At which biaxial strain in the (001) plane does Mg2ZnO3 (C2/m) reach a strain normal to the plane of 0.46 %, within 0.09 %? I worked this out with MACE-MPA-0 calculations in MACE. Runs are possible at -1.5, -0.75, +0.75 and +1.5 % and at no setting in between.

Starting at -1.5 %, the calculation gave 0.93 %. With the current value too high, and given that a crystal that is stretched in a plane usually gets thinner across it, the sensible next step was +0.75 %. It produced -0.43 %. Going by a straight line through the last two points, about -0.72 % should hit the target. The nearest setting, -0.75 %, gave 0.45 %. That was close enough, so the search ended after three runs.